Target: band gap of 0.47 eV (tolerance 0.10 eV). Candidates: 8 crystals of space group I-4. Method: LDA, Quantum ESPRESSO, one candidate per run. Before the property calculations, each structure was relaxed with r2SCAN. Each candidate is listed with its known mean atomic mass.

```
candidate	mean atomic mass (u)
Al4SeC2S	30.4
Pb9C	187.7
NaLaZrHfO6	52.8
KLaZrHfO6	54.4
LiLaZrHfO6	51.2
Hg2GeSe4	112.8
AlGaAu2S4	77.4
Al2CuAgTe4	92.0
```

The choice of the next candidate follows a trend seen in earlier results for crystals of space group I-4: a higher mean atomic mass mostly comes with a smaller band gap.

The first candidate is NaLaZrHfO6. Its band gap is 3.79 eV. This is too high, so a crystal with a higher mean atomic mass is next: Pb9C, with 187.7 u. It gives 0.00 eV. Below target. A candidate with a lower mean atomic mass is taken: Al2CuAgTe4, mean atomic mass = 92.0 u, giving 0.91 eV. The value is too high. Hg2GeSe4, whose mean atomic mass is higher at 112.8 u, is calculated next and gives 0.28 eV. No untried candidate has a mean atomic mass in the interval from 92.0 u to 112.8 u, which is where the results so far and the search rule place the wanted crystal. The search therefore ended without finding it. The closest result was 0.28 eV, obtained for Hg2GeSe4.